We want the biaxial strain in the (11-20) plane at which AlP (NiAs type) has a density of 3.02 g/cm³, give or take 0.01 g/cm³. The runs below use r2SCAN in VASP. For this one, runs can be done at -2.25, -1.5, -0.75 and 0 % and nowhere in between.

The first run, at -1.5 %, gives 3.08 g/cm³.

The value so far is too high. Since stretching a crystal usually lowers its density, the next setting to try is 0 %, and that gives 3.02 g/cm³. That is within the tolerance, so the search stops here.